Objective: find the strain along [100] under uniaxial stress at which the Fermi velocity of Ti2SiGe (Pmmm) reaches 3.800 ×10⁵ m/s within 0.009 ×10⁵ m/s. Each run is a PBEsol calculation in VASP. Runs are available only at the following settings: -0.8, 0, +0.8 and +1.6 %.

Starting at +0.8 %, the result is 3.883 ×10⁵ m/s. Result too high. To establish the direction, the next run is at +1.6 %: 3.969 ×10⁵ m/s. A straight line through the two most recent results crosses the target at approximately +0.03 %. Calculated at 0 %: 3.826 ×10⁵ m/s. Moving further in the same direction, to -0.8 %, gives 3.794 ×10⁵ m/s. This meets the target within the tolerance, which concludes the search. Between the calculated points, 3.800 ×10⁵ m/s would be reached near -0.650 %, as obtained by interpolation.